Strain along [100] under uniaxial stress required for a given mean nearest-neighbour distance of BaGe (Cmcm)

For BaGe (Cmcm), the strain along [100] under uniaxial stress was sought at which the mean nearest-neighbour distance equals 3.043 Å to within 0.001 Å, using UPET with PET-MAD-S 1.6. Calculations are available only at -2, -1, 0, +1 and +2 %.

An initial calculation at 0 % resulted in 3.055 Å. As the result is too high and stretching a crystal usually moves its atoms apart, the search was moved accordingly. With −2 %, 3.043 Å was obtained. The required value of 3.043 Å is reproduced within the tolerance. No further settings were tried.